For ZrAl2PbO6 (P4/mmm), we look for the pressure giving a mean nearest-neighbour distance of 1.946 Å, accepting results within 0.002 Å. The calculations use PBEsol in VASP. Calculations can be carried out only at 0, 4, 8, 12 and 16 GPa, so any answer is restricted to these settings.

The first run, at 0 GPa, gives 1.985 Å. At this point the result is too high. It is known that pressure usually brings the atoms closer together, so the search moves to 8 GPa, obtaining 1.964 Å.

The last two runs, joined by a straight line, point to about 14.9 GPa. Running at the nearest available setting, 16 GPa, gives 1.946 Å. The result is close enough to 1.946 Å, and the search stops here after three runs.